**Tuning the electron affinity of ZnCdTeSe (R3m) by thickness of a film with (11-20) faces**

At what thickness of a film with (11-20) faces does ZnCdTeSe (R3m) attain an electron affinity of 4.338 eV, to within 0.010 eV? Calculations with LDA in the unnamed code are used to answer this. Within this study, a crystal can be evaluated at 6.3, 8.4, 10.5 and 12.7 Å only.

Starting at 8.4 Å, one obtains 4.133 eV. The result lies below the target. To establish which way to proceed, the calculation is repeated at 6.3 Å, with the result 4.044 eV. Since the last change led away from the target, 10.5 Å, on the other side, is tried next and gives 4.252 eV. The direction of the last step was correct, but its size was insufficient. At 12.7 Å, further along, the result is 4.337 eV. This agrees with the target of 4.338 eV within the tolerance, and the search ends after four runs.